The task is to find the share of Ge replaced by Si at which Ge3Sn3N8 (Imm2) has an effective electron mass of 0.21 mₑ, to within 0.02 mₑ. I use rev-vdW-DF2 in VASP 6.6.1 for the runs. Before these calculations, I relaxed the crystal structures with HSE06. The available settings are 0, 33.3, 66.7 and 100 %. I cannot run the calculation at any other value.

The run at 0 % comes first and gives 0.14 mₑ.
Run one was made at the extreme setting and fell short of the target. With the remaining settings all on one side, 33.3 % came next. Its result was 0.17 mₑ.
From the last two runs, a linear estimate gives roughly 78 %. I use 66.7 %, as close as the settings allow, and get 0.27 mₑ.
Between the neighbouring settings 33.3 % and 66.7 % the result passes 0.21 mₑ, but it lands within the tolerance at neither. The nearest result is 0.17 mₑ, at 33.3 %. A straight-line estimate places the target at about 47 %.

For reference, here are all the runs from this workflow in the order in which they were carried out.

\begin{tabular}{lr}
\hline
share replaced (\%) & electron mass (mₑ) \\
\hline
0 & 0.14 \\
33.3 & 0.17 \\
66.7 & 0.27 \\
\hline
\end{tabular}